# The band gap of Ge2AsP (single layer) as a function of share of Ge replaced by Si: search for the target value

For Ge2AsP (single layer), the share of Ge replaced by Si giving a band gap of 1.618 eV within 0.010 eV is located with PBE calculations in VASP 6.6.1. Results can be obtained at 0, 16.7, 50, 83.3 and 100 % and at no intermediate or additional settings.

At 83.3 %, a value of 1.724 eV is obtained.

Since the result is too high and one run does not show the direction, 50 % is tried next. The result is 1.623 eV. Since the target is reached within the tolerance, the search is complete.